Which of 12 crystals of two elements has a density of 8.26 g/cm³, within 0.30 g/cm³? We calculated the density one candidate at a time with PET-OMAD-S in UPET.

The mean atomic mass, already known for every candidate, is listed below.

```
candidate           mean atomic mass (u)
FeTe2 (Pnnm)                       103.7
Ga7Pt3 (Im-3m)                     107.3
K2S (antifluorite)                  36.8
Ti2N (rutile)                       36.6
Ti3Al5 (P4/mmm)                     34.8
PbSe (rock salt)                   143.1
Al2W (Cmmm)                         79.3
Hf3Ge2 (P4/mbm)                    136.1
WAs2 (I4/mmm)                      111.2
AlCu3 (Pmmn)                        54.4
Bi4Se3 (R-3m)                      153.3
Pt3Sn (Cu3Au type)                 176.0
```

In earlier results for crystals of two elements, the density was mostly higher where the mean atomic mass was higher. The search uses this as a guide.

We started with K2S, which gives 1.86 g/cm³.

Since the result is too low, we chose WAs2, whose mean atomic mass is higher at 111.2 u, and obtained 10.15 g/cm³.

A linear estimate from the last two results points to a mean atomic mass of about 94.2 u. Among those left, FeTe2 (103.7 u) is closest, with a result of 8.35 g/cm³.

With this the target of 8.26 g/cm³ is met within the tolerance, and this crystal is the answer.